Search for a given maximum atomic spin moment among films with (110) faces that contain nickel

The question addressed here is which of 13 films with (110) faces that contain nickel has a maximum atomic spin moment of 3.659 μB, within 0.100 μB. The maximum atomic spin moment is calculated for one candidate at a time with PBEsol in GPAW 26.7.0. For each candidate the density of states near the Fermi level is known from prior calculations, as set out below.

| candidate | crystal structure | film | DOS within 0.2 eV of the Fermi level (states/eV per atom) |
|---|---|---|---|
| CoNi3B2(110) | Fmm2 | 5.4 Å | 0.924 |
| LiNi2Ag(110) | – | 8 Å, Li at the surface | 1.300 |
| MnNi2Sb(110) | Heusler | 6.3 Å | 0.709 |
| FeCoNi(110) | I4mm | 5.2 Å | 1.233 |
| FeNi5(110) | Pmmm | 6.0 Å | 1.409 |
| Ni2AgAu(110) | – | 8 Å, Au at the surface | 1.423 |
| FeNiB(110) | Fmmm | 5.3 Å | 0.766 |
| FeNiPt2(110) | Pmmm | 6.5 Å | 1.069 |
| Mn2Fe3Ni5(110) | – | 9 Å, Mn at the surface | 0.909 |
| AlFe2Ni3(110) | – | 10 Å, Al at the surface | 0.702 |
| CoNiPt(110) | I4mm | 9.3 Å | 1.251 |
| Mn2FeNi(110) | P4mm | 3.5 Å | 0.944 |
| NiAu2(110) | – | 9 Å, Ni at the surface | 1.234 |

Among films with (110) faces that contain nickel, previous calculations indicate that a higher density of states near the Fermi level generally accompanies a smaller maximum atomic spin moment. The search is directed accordingly.

The first candidate is FeNiPt2(110), and its maximum atomic spin moment comes out at 3.050 μB. Because this value is below the target, the next calculation concerns Mn2FeNi(110), whose density of states near the Fermi level is lower, at 0.944 states/eV per atom. It returns 3.438 μB. The last two results, taken along a straight line, suggest a density of states near the Fermi level near 0.873 states/eV per atom. Among those not yet calculated, Mn2Fe3Ni5(110) comes closest at 0.909 states/eV per atom. Its result is 3.597 μB. This crystal thus satisfies the condition of the search, which ends here.